### Determination of the biaxial strain in the (001) plane at which HfNbNO3 (P2_1) attains a target volume per atom

The question addressed was at which biaxial strain in the (001) plane the volume per atom of HfNbNO3 (P2_1) attains 11.327 Å³, within 0.010 Å³. It was answered by SevenNet-l3i5 calculations performed with SevenNet. Calculations can be performed only at the following settings: -1.5, -1, -0.5 and 0 %.

The starting point was 0 %, for which 11.524 Å³ was found.

A value that is too high has been obtained up to this point. Since stretching a crystal usually gives it more volume, the setting −0.5 % is selected next, and the result is 11.457 Å³.

The last two results, joined by a straight line, place the target at about −1.47 %. At −1.5 %, the nearest setting available, 11.324 Å³ was obtained.

The tolerance is met, and the search is concluded with three runs in total.